The question here is at which biaxial strain in the (100) plane the in-plane stress of Cu3SbS4 (I-42m) reaches −1.277 GPa, within 0.300 GPa, and we answer it with LDA calculations in CP2K. The settings open to us are -3, -1.5, +1.5 and +3 %, and no runs are possible in between.

The first run, at +3 %, gives 2.511 GPa.

Our current value is too high. Physics points the way here: more stretching needs more tensile stress. Following that, we moved to −1.5 % and obtained −1.374 GPa. This meets the tolerance, and the search is finished.